**Search over biaxial strain in the (001) plane for a chosen density of TaWMo3 (Cm)**

The question is at which biaxial strain in the (001) plane the density of TaWMo3 (Cm) reaches 13.62 g/cm³, within 0.03 g/cm³. This is answered by calculations with EAM in LAMMPS 22 Jul 2025. The available settings are limited to -3.6, -2.4, -1.2 and 0 %.

A first calculation was made at 0 %, giving 13.46 g/cm³. The value so far is too low. Since stretching a crystal usually lowers its density, the next run uses −1.2 %, which gives 13.63 g/cm³. The result is close enough to the target of 13.62 g/cm³, and two runs were needed in total.